The search looks for the share of Si replaced by Ga that brings the lattice parameter c of SiSn (Pmma) to 6.13 Å within 0.01 Å, using PBE calculations in CP2K 2026.2. The available settings are 0, 6.25, 12.5 and 25 %. Runs at other settings are not possible.

A first run at 25 % yields 6.38 Å. The first run was made at an end of the range, and its value exceeds the target. This leaves settings on one side only, and 6.25 %, run next, gives 6.20 Å. The direction was right but the step too short. Going further, to 0 %, gives 6.13 Å. This is within the tolerance, so the search ends.